Which strain along [111] under uniaxial stress gives AlP (zinc blende) a minimum direct gap of 3.02 eV, within 0.02 eV? Runs with PBEsol in the unnamed code settle the question. Calculations are available only at the following settings: 0, +1.2, +2.4 and +3.6 %.

The run at 0 % comes first and gives 3.15 eV.

A value that is too high at an extreme setting leaves one direction open. The search moves to +2.4 %, which gives 2.88 eV.

Drawing a straight line through the last two results puts the target near +1.2 %. At +1.2 %, the nearest setting, the value is 3.03 eV.

The value falls inside the tolerance around the target, 3.02 eV, and the search ends.